Calculations with PET-OMat-S+D3(BJ) in UPET are used to find which of 12 crystals that contain gallium reaches a volume per atom of 22.9 Å³, within 0.6 Å³. We go through the candidates one by one.

Each candidate comes with a known mean atomic mass, as listed here.

| candidate | structure | mean atomic mass (u) |
|---|---|---|
| Ga4In3As7 | R3m | 81.99 |
| Ga3AlAs4 | I-42m | 66.98 |
| GaAl3N4 | P-43m | 25.84 |
| Ga4TeSe3 | P3m1 | 80.43 |
| GaTlS2 | P-6m2 | 84.56 |
| Ga2TeSe | R3m | 86.50 |
| GaAs | wurtzite | 72.32 |
| Ga3InSe4 | Pm | 79.98 |
| LaSc5GaN7 | Cm | 37.96 |
| Al3GaIn2N6 | Cm | 38.70 |
| Ga2TeSe | P6_3mc | 86.50 |
| Ga2TeS | P-6m2 | 74.78 |

Earlier results for crystals that contain gallium show that those with a higher mean atomic mass mostly have a larger volume per atom. We use this to guide the choice.

We begin with Ga4TeSe3. Its volume per atom comes out as 25.8 Å³.

The value is above the target. We therefore choose GaAs, which has a lower mean atomic mass of 72.32 u, and obtain 23.0 Å³.

This crystal meets the target of 22.9 Å³. The search took two runs.